Among 12 crystals that contain calcium, we look for a heat capacity at 300 K of 23.10 J/(K·mol of atoms), within 0.09 J/(K·mol of atoms), and run PET-OMAD-S in UPET on one candidate at a time.

Earlier calculations give the mean nearest-neighbour distance of each candidate, as the table lists.

```json
[
  {"candidate": "CaSi2", "structure": "I4_1/amd", "mean nearest-neighbour distance (Å)": 2.5455},
  {"candidate": "CaNi2Ge2", "structure": "I4/mmm", "mean nearest-neighbour distance (Å)": 2.4920},
  {"candidate": "Ca6AsP2I3", "structure": "C2/m", "mean nearest-neighbour distance (Å)": 2.9502},
  {"candidate": "CaMoS4", "structure": "I4_1/a", "mean nearest-neighbour distance (Å)": 2.3083},
  {"candidate": "CaI2", "structure": "Pnnm", "mean nearest-neighbour distance (Å)": 3.0854},
  {"candidate": "CaPbSe2", "structure": "P4/mmm", "mean nearest-neighbour distance (Å)": 3.0019},
  {"candidate": "CaCu5", "structure": "P6/mmm", "mean nearest-neighbour distance (Å)": 2.5372},
  {"candidate": "Ca3BiN", "structure": "Pm-3m", "mean nearest-neighbour distance (Å)": 2.6225},
  {"candidate": "CaO", "structure": "rock salt", "mean nearest-neighbour distance (Å)": 2.3832},
  {"candidate": "CaPb", "structure": "P4/mmm", "mean nearest-neighbour distance (Å)": 3.3869},
  {"candidate": "CaZnAsF", "structure": "P4/nmm", "mean nearest-neighbour distance (Å)": 2.4414},
  {"candidate": "SrCaBrN", "structure": "P2/m", "mean nearest-neighbour distance (Å)": 2.6517}
]
```

Earlier results for crystals that contain calcium show that those with a larger mean nearest-neighbour distance mostly have a higher heat capacity at 300 K. This guides the choice of candidates. CaSi2 comes first and gives 22.75 J/(K·mol of atoms). The value falls short, so we move to SrCaBrN, with a larger mean nearest-neighbour distance of 2.6517 Å. It returns 23.65 J/(K·mol of atoms). From a linear estimate, the target lies at a mean nearest-neighbour distance of about 2.5868 Å. Among the candidates left, Ca3BiN is closest with 2.6225 Å, giving 23.33 J/(K·mol of atoms). The search rule, applied to the results so far, puts the mean nearest-neighbour distance of the wanted crystal between 2.5455 Å and 2.6225 Å. No remaining candidate has a mean nearest-neighbour distance in that window, so the screening stops here. The nearest value comes from Ca3BiN, with 23.33 J/(K·mol of atoms).